**Search for the biaxial strain in the (11-20) plane that gives Al2GaAs3 (P3m1) a target maximum zone-centre phonon frequency without LO shift**

At which biaxial strain in the (11-20) plane does Al2GaAs3 (P3m1) have a maximum zone-centre phonon frequency without LO shift of 363.85 cm⁻¹? A deviation of up to 0.80 cm⁻¹ is accepted. The search uses PBEsol calculations run in GPAW. Only the settings 0, +0.8, +1.6 and +2.4 % are available for runs.

Run 1: 0 %. Result: 369.20 cm⁻¹.

Step one took the extreme setting. The value came out too high. This leaves settings on a single side. +1.6 % is chosen next. The result is 358.02 cm⁻¹.

A linear estimate from the last two runs gives about +0.77 %. The closest setting available is +0.8 %. The run there gives 363.63 cm⁻¹.

This value is within the tolerance around the target of 363.85 cm⁻¹. The search is complete after three runs.